### Finding a crystal with a set surface energy among films that contain antimony

Among 11 films that contain antimony, we looked for a surface energy of 0.84 J/m² to within 0.02 J/m², calculating one candidate at a time with PET-OMAD-S+D3(BJ) in UPET.

The mean nearest-neighbour distance of each candidate was already known from earlier calculations and is listed below.

```
candidate         crystal structure    film  mean nearest-neighbour distance (Å)
Al3Sb2P(100)                   Imm2   6.3 Å                                2.439
Al3SbAsP(010)                    Cm   6.1 Å                                2.406
Sb4Te3Se3(010)                 C2/m   8.3 Å                                2.677
Bi3SbTe4Se2(010)                 Cm   8.6 Å                                2.802
CdSb(010)                      Pbca  12.2 Å                                2.753
Al2SbP(11-20)                   R3m  14.4 Å                                2.413
Al4SbAsP2(010)                   Cm   6.1 Å                                2.385
AlGa2Sb3(100)                 I-4m2   6.6 Å                                2.629
Al4GaSb5(100)                  Imm2   6.5 Å                                2.637
In5SbAs4(11-20)                 R3m   4.4 Å                                2.617
Ir2SbAsS2(001)                 P2_1   5.9 Å                                2.349
```

We used a trend from earlier results for films that contain antimony: those with a larger mean nearest-neighbour distance mostly have a lower surface energy.

1. The first candidate was Ir2SbAsS2(001), and its surface energy came out as 1.82 J/m².
2. Since the result was too high, we chose Bi3SbTe4Se2(010), with a larger mean nearest-neighbour distance (2.802 Å). Its result was 0.76 J/m².
3. A linear estimate gave about 2.768 Å for the mean nearest-neighbour distance. The closest candidate left was CdSb(010), with 2.753 Å, and it came out at 0.70 J/m².
4. The result for CdSb(010) moved away from the target, against the rule of thumb, so the mean nearest-neighbour distance was not all that counted. The search went on. Since the result was too low, we chose Al4GaSb5(100), with a smaller mean nearest-neighbour distance (2.637 Å). Its result was 0.84 J/m².

The result was within the tolerance, and the search ended with this crystal.